Which of these 14 crystals of space group P312 reaches a Young's modulus of 183.91 GPa, to within 6.00 GPa? Candidates were calculated one by one, PBEsol in VASP. The mean nearest-neighbour distance of each candidate is known from earlier calculations:

```
candidate  mean nearest-neighbour distance (Å)
CaSnPbCl6                                2.767
CaBiAsO6                                 1.951
LiMgAlF6                                 1.858
LiZnAlF6                                 1.862
SrBiSbO6                                 2.083
SrPtTeO6                                 2.028
SrMnSeO6                                 1.901
CdSnPbCl6                                2.685
GaBiSO6                                  1.793
CdMoSiO6                                 1.863
PbSbAsO6                                 1.957
GaBiSeO6                                 1.900
BaNaVF6                                  2.051
SrMnWO6                                  1.966
```

Previous results for crystals of space group P312 say that a larger mean nearest-neighbour distance mostly means a lower Young's modulus, at least within this group. The search relies on that.

First candidate: SrMnSeO6, with a Young's modulus of 143.74 GPa. Below target, so the next candidate has a smaller mean nearest-neighbour distance: LiMgAlF6 at 1.858 Å. It gives 138.25 GPa. Contrary to the rule of thumb, LiMgAlF6 lands further from the target, so more than mean nearest-neighbour distance matters. Since the value is too low, a smaller mean nearest-neighbour distance is needed. GaBiSO6, with 1.793 Å, gives 188.09 GPa. That is close enough to 183.91 GPa to be within the tolerance, so this crystal is the one sought.